## Finding the strain along [11-20] under uniaxial stress that gives W2Se3S (P-6m2) a chosen density

Task: find the strain along [11-20] under uniaxial stress that gives W2Se3S (P-6m2) a density of 9.54 g/cm³, within 0.01 g/cm³. The answer comes from LDA calculations done in SIESTA. A run can be set up at -3, -2, -1 and 0 %, but not at any other setting.

A first run at 0 % gives 9.35 g/cm³. The current result is too low, and stretching a crystal usually lowers its density. The search therefore continues with -2 %, which gives 9.47 g/cm³. A straight line through the last two points crosses the target at about -3.2 %. Of the available settings, -3 % is nearest. It gives 9.54 g/cm³. This result is close enough to the target, so no further run is needed.